### Searching films that contain sulfur for a target ionisation energy

The aim is to find, among 12 films that contain sulfur, a crystal whose ionisation energy comes to 5.449 eV within 0.050 eV. The ionisation energy of one candidate at a time is calculated with PBE in VASP 6.6.1.

Values of the band gap for all candidates, taken from earlier calculations, appear in the following table.

<table>
<tr><th>candidate</th><th>crystal structure</th><th>film</th><th>band gap (eV)</th></tr>
<tr><td>Zn5TeSeS3(100)</td><td>Imm2</td><td>8.0 Å</td><td>1.407</td></tr>
<tr><td>AlAgSeS(010)</td><td>Cc</td><td>4.2 Å</td><td>2.713</td></tr>
<tr><td>Ge5Te3SeS(010)</td><td>Cm</td><td>8.2 Å</td><td>0.849</td></tr>
<tr><td>GdAgS2(11-20)</td><td>R3m</td><td>6.6 Å</td><td>0.750</td></tr>
<tr><td>Al2SeS(100)</td><td>Pmn2_1</td><td>9.4 Å</td><td>1.055</td></tr>
<tr><td>Mg2ZnTe2S(11-20)</td><td>P3m1</td><td>4.3 Å</td><td>2.545</td></tr>
<tr><td>GaInS3(010)</td><td>Cm</td><td>5.7 Å</td><td>1.332</td></tr>
<tr><td>ZrHfSO3(010)</td><td>–</td><td>10 Å, S at the surface</td><td>2.383</td></tr>
<tr><td>CdZnS2(10-10)</td><td>P6_3mc</td><td>6.9 Å</td><td>1.489</td></tr>
<tr><td>LiAlS2(11-20)</td><td>R3m</td><td>5.7 Å</td><td>2.059</td></tr>
<tr><td>Zn2TeS(110)</td><td>–</td><td>9 Å, S at the surface</td><td>1.083</td></tr>
<tr><td>CsGaS2(001)</td><td>C2/c</td><td>11.0 Å</td><td>2.642</td></tr>
</table>

In earlier results for films that contain sulfur, a higher ionisation energy mostly appears together with a larger band gap, and the search used this relation to decide which candidates to calculate.

The search begins with CdZnS2(10-10), and the calculation gives 5.790 eV. Being above the target, this calls for a smaller band gap. The next candidate is therefore Zn2TeS(110), whose band gap of 1.083 eV leads to 5.467 eV. This crystal is the one that was looked for, and the search stopped here.